**Progress on matching a set longitudinal speed of sound among crystals with the rock-salt structure that contain carbon**

Which of 9 crystals with the rock-salt structure that contain carbon has a longitudinal speed of sound of 9.8 km/s, within 0.2 km/s? To answer this, we calculated the longitudinal speed of sound of the candidates one at a time, with PET-OMat-S in UPET.

Earlier calculations have already given the volume per atom for every candidate, and these values are collected in the following table.

```
candidate	volume per atom (Å³)
TiC	10.2
VC	9.0
TaC	11.2
ZrC	13.1
NbC	11.4
SnC	13.7
SiC	8.4
HfC	12.5
CrC	8.4
```

Among crystals with the rock-salt structure that contain carbon, a larger volume per atom has generally gone together with a lower longitudinal speed of sound in earlier results, so the search was steered accordingly.

The search opened with SnC, which gave 5.9 km/s. Since the value lay below the target, the next candidate was TiC, which has a smaller volume per atom of 10.2 Å³, and its calculation returned 9.7 km/s. The search therefore stopped with this crystal as the one being looked for.